**Which value of the strain along [1-100] under uniaxial stress gives SiC (R3m) the required transverse strain**

The task: find the strain along [1-100] under uniaxial stress at which SiC (R3m) has a transverse strain of -0.11 %, give or take 0.02 %. Each trial is a PBE calculation run in VASP. Only the settings -1.5, -0.75, +0.75 and +1.5 % are open to us, so we work with these.

As a starting point we take -0.75 %, which gives 0.11 %. With the result too high, we use a piece of physics: a crystal that is stretched in one direction usually shrinks across it. That puts the next setting at +1.5 %, and the calculation gives -0.20 %. A straight line through the last two runs reaches the target at about +0.85 %. The nearest available setting is +0.75 %, and it gives -0.10 %. We are within the tolerance now, and the search stops.